Search among crystals that contain sulfur for a given density

Task: among 11 crystals that contain sulfur, find one with a density of 3.202 g/cm³, within 0.100 g/cm³. Method: PBE. Program: VASP 6.6.1. One candidate per run. For every candidate, the mean atomic mass is known in advance. It is listed below.

```
candidate  structure  mean atomic mass (u)
In2S              P1                 87.23
Sn3S2          P-3m1                 84.05
Cd3HgS4         P3m1                 83.26
ZrHf2S6        P-31m                 71.17
BiAsS         P4/mmm                105.32
Mg3CdS2         P6mm                 41.57
Li3S2             P1                 16.99
GeBiS2Br      P4/mmm                 85.13
SeS               C2                 55.52
InBS2          P-3m1                 47.44
SiS2           I-42d                 30.74
```

The choice uses a trend seen before in crystals that contain sulfur. Crystals of this kind with a higher mean atomic mass mostly have a higher density.

Run 1 is for Sn3S2. It gives 5.558 g/cm³.

Above the target. Next candidate: InBS2, with a lower mean atomic mass of 47.44 u. Result: 4.680 g/cm³.

The result is too high. Next is a crystal with a lower mean atomic mass: Li3S2, with 16.99 u. It gives 1.806 g/cm³.

A straight line through the last two results puts the target at a mean atomic mass of about 31.78 u. Closest among those left is SiS2 (30.74 u), which gives 2.210 g/cm³.

The result is too low. Next is a crystal with a higher mean atomic mass: Mg3CdS2, with 41.57 u. It gives 3.106 g/cm³.

This crystal is the one sought. The search ends.